Calculations with PBE+D3(BJ), run in CP2K, are used here to find the biaxial strain in the (0001) plane that brings the density of SrAu2 (P6/mmm) to 10.743 g/cm³ within 0.006 g/cm³. Here the choice is restricted: a run can be set up at -1.5, -1, -0.5 and 0 %, but nowhere else.

The first run, at 0 %, gives 10.702 g/cm³. The result so far is too low, and physics points the way: stretching a crystal usually lowers its density. Moving accordingly to -1 % gives 10.787 g/cm³. A linear estimate puts the target at about -0.48 %. With -0.5 % as the closest available setting, the calculation returns 10.746 g/cm³. That is within the tolerance, so the search ends after three runs.